**Searching among crystals of space group Imm2 for a particular minimum optical phonon frequency**

I had 11 crystals of space group Imm2 and wanted one with a minimum optical phonon frequency of 62 cm⁻¹, give or take 3 cm⁻¹. Using PBE in the unnamed plane-wave code, I calculated the minimum optical phonon frequency for one candidate after another.

Before choosing, it helps to look at the bulk modulus of the candidates, which earlier calculations have already supplied. The table below gathers them.

```
candidate,bulk modulus (GPa)
GaIn4As5,50.3
ZnCd4S5,55.8
GaIn2As2P,55.4
Al5AsP4,79.4
In5As3P2,52.5
TiNb3N4,296.2
AlIn2SbAs2,48.6
Al2GaP3,80.8
Ga5AsP4,73.4
In5AsP4,57.1
Al2GaAsN2,124.5
```

Earlier results offer a useful hint for crystals of space group Imm2. Those with a higher bulk modulus mostly also have a higher minimum optical phonon frequency, so I chose with that in mind.

The first candidate is Al5AsP4, and its minimum optical phonon frequency comes out as 90 cm⁻¹. The result is above the target, so I picked AlIn2SbAs2, whose bulk modulus is lower at 48.6 GPa. It gives 45 cm⁻¹. By a straight line through the last two points, the target should lie at a bulk modulus near 60.2 GPa. I chose In5AsP4 (57.1 GPa) and got 49 cm⁻¹. The value is too low, so the next candidate has a higher bulk modulus: Ga5AsP4, at 73.4 GPa, giving 73 cm⁻¹. So the trail goes cold. The rule behind my search, read together with the values already in hand, points to a bulk modulus somewhere from 57.1 GPa to 73.4 GPa. None of the untried crystals has one there. Of everything I computed, Ga5AsP4 came nearest, with 73 cm⁻¹.